The question here is at which share of Ga replaced by Al the lattice parameter b of Ga2PbO4 (Ama2) reaches 9.1197 Å, within 0.0090 Å. Calculations with LDA in SIESTA 5.4.2 are used to answer it. Calculations can be run only at the following settings: 0, 25, 50, 75 and 100 %.

At 25 %, the first calculation gives 9.1695 Å. The value is above the target. With only one run it is not yet clear which direction lowers it, so the next run is at 50 %, which gives 9.1199 Å. That result is close enough to 9.1197 Å, and the search stops.